### Band gap of MgSn5O6 (P4mm) as a function of biaxial strain in the (001) plane

This entry determines the biaxial strain in the (001) plane at which MgSn5O6 (P4mm) attains a band gap of 0.58 eV, within a tolerance of 0.03 eV. The calculations use HSE06@PBE and were run in GPAW. All structures used here were first relaxed with r2SCAN+D3(BJ). Calculations can be performed only at the following settings: -2, -1, 0, +1 and +2 %.

The first run, at +1 %, gives 1.08 eV. Being too high, this value calls for a second run, since the direction of change cannot be inferred from one result. At +2 % the value is 1.25 eV.

A linear estimate from the last two results places the target near -1.9 %. The run is therefore made at -2 %, the closest setting available, and yields 0.56 eV. This value lies within the tolerance, so no further runs are needed.